## Search over pressure for a chosen lattice parameter c of YNi2B2C (I4/mmm)

Target: a lattice parameter c of 10.38 Å for YNi2B2C (I4/mmm), within 0.01 Å. Setting varied: pressure. Each run is calculated with PBE in VASP. The workflow accepts 0, 3, 6 and 9 GPa as settings and no others.

A first calculation at 9 GPa gives 10.24 Å.
The result is too low, and because pressure usually shortens the lattice parameters, the search moves to 3 GPa. This run gives 10.34 Å.
The linear estimate from the last two runs is about 0.6 GPa. The run at 0 GPa, the closest available setting, gives 10.40 Å.
Between 0 GPa and 3 GPa the result passes the target of 10.38 Å, but both values stay outside the tolerance and no further setting is available. The best result is 10.40 Å, at 0 GPa. A straight line through the two results reaches the target at about 1.0 GPa.